Goal: a minimum direct gap of 2.531 eV, within 0.040 eV, among 8 crystals that contain germanium. Method PBE0, program PySCF, one crystal per run. Geometry from a prior relaxation with rev-vdW-DF2.

Known mean atomic mass for all candidates:

```
candidate  structure  mean atomic mass (u)
Ge3SnSe4          Pm                  81.6
GeS             Pnma                  52.3
Ge4Se3S           Pm                  69.9
GePbSeS           Pm                  97.7
GeTe       rock salt                 100.1
GeS         wurtzite                  52.3
GeSnTeSe      Pmn2_1                  99.5
ZnGeSeS        P-6m2                  62.3
```

Among crystals that contain germanium, those with a higher mean atomic mass have mostly had a smaller minimum direct gap in earlier results, so the search uses mean atomic mass as a guide.

Run 1, GeTe: minimum direct gap 1.089 eV. Below target, so lower mean atomic mass next: GeS (Pnma), mean atomic mass 52.3 u, gives 2.538 eV. This crystal fits. No further candidates checked.